The task is to find which of 15 sheets that contain sulfur has a minimum direct gap of 2.099 eV, give or take 0.080 eV. Each candidate is calculated in turn with r2SCAN+rVV10, using the unnamed code.

For each of the candidates, the mean nearest-neighbour distance is known from previous calculations:

```json
[
  {"candidate": "HfSn3S8", "form": "3 layers", "mean nearest-neighbour distance (Å)": 2.5634},
  {"candidate": "SnSeS", "form": "3 layers", "mean nearest-neighbour distance (Å)": 2.6277},
  {"candidate": "PtSn2Se3S3", "form": "2 layers", "mean nearest-neighbour distance (Å)": 2.5175},
  {"candidate": "GaIn5S6", "form": "single layer", "mean nearest-neighbour distance (Å)": 2.4673},
  {"candidate": "WS2", "form": "turned 180°, S over S", "mean nearest-neighbour distance (Å)": 2.4062},
  {"candidate": "Pt4SeS3O4", "form": "single layer", "mean nearest-neighbour distance (Å)": 2.2049},
  {"candidate": "HgSO4", "form": "2 layers", "mean nearest-neighbour distance (Å)": 1.5959},
  {"candidate": "Nb2S5", "form": "2 layers", "mean nearest-neighbour distance (Å)": 2.2575},
  {"candidate": "ZrTiSnS6", "form": "single layer", "mean nearest-neighbour distance (Å)": 2.4718},
  {"candidate": "HfS2", "form": "4 layers", "mean nearest-neighbour distance (Å)": 2.5423},
  {"candidate": "Bi4Sb2Te8S", "form": "2 layers", "mean nearest-neighbour distance (Å)": 3.0223},
  {"candidate": "Ga3SeS2", "form": "single layer", "mean nearest-neighbour distance (Å)": 2.3516},
  {"candidate": "Zr3SnS8", "form": "3 layers", "mean nearest-neighbour distance (Å)": 2.5690},
  {"candidate": "SnS2", "form": "2 layers", "mean nearest-neighbour distance (Å)": 2.5703},
  {"candidate": "Bi2As2Te2SeS3", "form": "single layer", "mean nearest-neighbour distance (Å)": 2.6284}
]
```

The choice of candidates is guided by what earlier results show for sheets that contain sulfur: a larger mean nearest-neighbour distance usually comes with a smaller minimum direct gap.

First in line is GaIn5S6, with a result of 2.388 eV. Too high, so we move to a larger mean nearest-neighbour distance. The choice is SnS2, whose mean nearest-neighbour distance is 2.5703 Å, and its result is 2.126 eV. This result is within the tolerance, and so this crystal is the answer to the search.